Selecting from films with (001) faces by ionisation energy

With PBEsol in Quantum ESPRESSO, the ionisation energy of 14 films with (001) faces is calculated in turn to find one within 0.10 eV of 4.52 eV. Known values of band gap from earlier calculations:

| candidate | crystal structure | film | band gap (eV) |
|---|---|---|---|
| SiGeN2O(001) | P2_1 | 19.3 Å | 2.80 |
| NaClO4(001) | Cmcm | 7.1 Å | 5.65 |
| NaAsF6(001) | – | 8 Å, F at the surface | 5.24 |
| Ag2CO3(001) | P2_1/m | 9.8 Å | 1.12 |
| Ti3SeO5(001) | – | 14 Å, Se at the surface | 1.58 |
| Sc2SnO5(001) | Cmcm | 5.2 Å | 2.92 |
| LiScO2(001) | P4_12_12 | 6.6 Å | 3.40 |
| BiSeCl(001) | Pnma | 7.5 Å | 1.77 |
| RbTcO4(001) | I4_1/a | 6.5 Å | 3.65 |
| RbAuTe(001) | Pmma | 14.4 Å | 0.92 |
| Ge(001) | diamond | 15.6 Å, H-capped | 0.64 |
| CsI(001) | rock salt | 11.4 Å | 3.94 |
| PbTe(001) | rock salt | 9.6 Å | 0.75 |
| SrWO4(001) | I4_1/a | 5.9 Å | 4.47 |

For films with (001) faces, earlier results link a larger band gap to a higher ionisation energy in most cases, which guides the choice of candidate.

The first result, for Ag2CO3(001), is 6.15 eV. This is more than the target, which points toward a smaller band gap. Ge(001), with 0.64 eV, gives 4.49 eV. The search therefore ends here with the crystal sought.